Among 12 crystals that contain oxygen, which one has a minimum direct gap equal to 2.29 eV, to within 0.20 eV? We answer this by calculating the minimum direct gap of candidates in turn, using PBE+D3(BJ) in Quantum ESPRESSO. Before these calculations were made, each structure was relaxed using PBE.

Each candidate's mean atomic mass is available in advance, and the values are set out below.

```
candidate  structure  mean atomic mass (u)
CsLiH4SO5         Cm                  21.3
MgO        rock salt                  20.2
GeO2          P3_221                  34.9
MgZnO2          P3m1                  30.4
AlBi3O6           R3                  75.0
Ga2O3           Ia-3                  37.5
SiO2        I4_1/amd                  20.0
GeO2            Pbcn                  34.9
SiO2        P4_12_12                  20.0
ZnSeO4          Cmcm                  34.7
Cu2O           Pn-3m                  47.7
GeO2        P4_12_12                  34.9
```

Among crystals that contain oxygen, a higher mean atomic mass has mostly gone with a smaller minimum direct gap in earlier results, and this guides which candidate to try.

Starting with SiO2 (P4_12_12), the calculation gives 5.53 eV.

That is too high, so we turn to a crystal with a higher mean atomic mass: Cu2O, whose mean atomic mass is 47.7 u. It gives 0.49 eV.

The straight line through the last pair of results reaches the target at a mean atomic mass of about 37.8 u. We therefore take Ga2O3, whose mean atomic mass is 37.5 u, and find 2.34 eV.

This is the crystal that meets the target of 2.29 eV, and we stop after three runs.